Calculations with LDA in CP2K search 12 sheets that contain sulfur for a minimum direct gap of 1.121 eV, within 0.070 eV. One candidate is calculated at a time. The mean nearest-neighbour distance of every candidate is known from earlier calculations. It is listed in the following table.

<table>
<tr><th>candidate</th><th>form</th><th>mean nearest-neighbour distance (Å)</th></tr>
<tr><td>Ga4Se3S</td><td>single layer</td><td>2.3893</td></tr>
<tr><td>GaInSeS</td><td>single layer</td><td>2.4735</td></tr>
<tr><td>ZrS3</td><td>2 layers</td><td>2.3215</td></tr>
<tr><td>ZrS2</td><td>parallel, S over Zr</td><td>2.5280</td></tr>
<tr><td>AlS</td><td>single layer</td><td>2.2903</td></tr>
<tr><td>Bi4Se5S</td><td>2 layers</td><td>2.8623</td></tr>
<tr><td>SnS2</td><td>turned 180°, S over S</td><td>2.5500</td></tr>
<tr><td>ScSbTe2S</td><td>single layer</td><td>2.7701</td></tr>
<tr><td>Bi2Se2S</td><td>2 layers</td><td>2.8524</td></tr>
<tr><td>Bi2Sb2Te5S</td><td>2 layers</td><td>2.9676</td></tr>
<tr><td>Zr2Se3S</td><td>2 layers</td><td>2.5885</td></tr>
<tr><td>In2SeS</td><td>parallel, S over Se</td><td>2.5630</td></tr>
</table>

For sheets that contain sulfur, earlier results link a larger mean nearest-neighbour distance with a smaller minimum direct gap in most cases. The choice of the next candidate followed this rule.

First, Ga4Se3S is tried. It gives a minimum direct gap of 2.241 eV. This is too high. A crystal with a larger mean nearest-neighbour distance is next. This is ScSbTe2S, with a mean nearest-neighbour distance of 2.7701 Å. It gives 1.156 eV. The search ends with ScSbTe2S. Its value of 1.156 eV meets the target.